Adjusting the mean nearest-neighbour distance of CaF2 (fluorite) by shear strain between [001] and [110]

The question addressed here is which shear strain between [001] and [110] gives CaF2 (fluorite) a mean nearest-neighbour distance of 2.3009 Å, with a tolerance of 0.0020 Å. The answer is obtained from PBEsol calculations in SIESTA 5.4.2. The set of admissible settings is restricted to 0, +2.25, +4.5 and +6.75 %.

At 0 %, the starting point, the calculation returns 2.3513 Å. With the first run placed at the limit of the range and its value above the target, the choice of direction is fixed. The workflow proceeds to +4.5 %, for which the result is 2.3171 Å. On a linear estimate from the last two runs, the target lies near +6.6 %. The closest setting available is +6.75 %, and the result there is 2.3018 Å. This value agrees with the target of 2.3009 Å within the tolerance, so no further run is required.